Goal: find the strain along [001] under uniaxial stress at which ZrHf3O8 (Amm2) has a density of 9.15 g/cm³ within 0.02 g/cm³, using MACE-MPA-0 calculations in MACE 0.3.16. Sampling is restricted to -2, -1, 0, +1 and +2 %, with nothing in between.

The search begins at -2 %, with a result of 9.31 g/cm³. It is known that stretching a crystal usually lowers its density. With the current value too high, that points to 0 %, and the run there gives 9.16 g/cm³. This falls within the tolerance, so the search for 9.15 g/cm³ ends with two runs.